## Selecting one of the crystals that contain oxygen by its band gap

This experiment searches 9 crystals that contain oxygen for a band gap of 2.39 eV, allowing 0.20 eV either way. Each candidate is calculated separately with r2SCAN, using the unnamed plane-wave code.

The shortest interatomic distance of each candidate is known from earlier calculations and is listed in the table below.

```
candidate	shortest distance (Å)
TiO2 (rutile)	1.95
CsOH (Cmc2_1)	0.97
SiO2 (P3_121)	1.61
V2O3 (corundum)	1.97
ZrSiO4 (I4_1/amd)	1.62
BiVO4 (I4_1/a)	1.72
PbTiO3 (P4mm)	1.74
HfCdO3 (cubic perovskite)	2.04
GeO2 (P3_121)	1.74
```

In earlier results for crystals that contain oxygen, those with a larger shortest interatomic distance mostly had a smaller band gap. This trend is used to decide which candidate to try next. Candidate 1 is HfCdO3, giving 0.00 eV. Since the value is too low, the next crystal should have a smaller shortest interatomic distance. The choice is BiVO4, at 1.72 Å, and it yields 2.48 eV. The search stops at BiVO4, whose value of 2.48 eV is close enough to 2.39 eV. It took two runs.